**Finding the pressure at which ZrRu (CsCl type) reaches a chosen lattice parameter a**

For ZrRu (CsCl type), we look for the pressure at which the lattice parameter a comes to 3.225 Å, allowing a deviation of 0.002 Å. Each run uses PBE in VASP. Calculations are available only at the following settings: 0, 2, 4, 6 and 8 GPa.

A first calculation at 0 GPa returns 3.269 Å. Recall that pressure usually shortens the lattice parameters. The value so far being too high, the next run takes 4 GPa, and the result is 3.246 Å. A straight line through the last two runs reaches the target at about 7.7 GPa. The nearest available setting is 8 GPa, which gives 3.225 Å. Here the result meets the target within the tolerance, and the search is complete after three runs.